# Searching films with (110) faces for a target ionisation energy

Among 10 films with (110) faces, I want one whose ionisation energy is 6.0 eV, within 0.1 eV. I run PBEsol in SIESTA, one candidate after another. The band gap of every candidate is already known from earlier calculations. I list them here.

| candidate | crystal structure | film | band gap (eV) |
|---|---|---|---|
| ZnTe(110) | zinc blende | 6.4 Å | 1.6 |
| SiC(110) | zinc blende | 15.4 Å, H-capped | 1.6 |
| Na2PtH6(110) | Fm-3m | 10.2 Å | 3.5 |
| Ga5As2P3(110) | – | 10 Å, As at the surface | 0.8 |
| BaTe(110) | rock salt | 9.8 Å | 2.0 |
| MgSiN2(110) | I-42d | 14.7 Å | 2.8 |
| GaCuSe2(110) | I-42d | 7.9 Å | 1.2 |
| TiO2(110) | C2/m | 7.1 Å | 2.8 |
| NaAgO(110) | I4/mmm | 13.2 Å | 1.5 |
| Si4SO7(110) | – | 12 Å, S at the surface | 3.1 |

My choice follows earlier results for films with (110) faces, in which the ionisation energy is mostly higher where the band gap is larger. I start with BaTe(110). Its ionisation energy comes out at 3.7 eV. Below target. The next choice is Na2PtH6(110), with a larger band gap of 3.5 eV, giving 6.0 eV. So this is the one, and I stop here.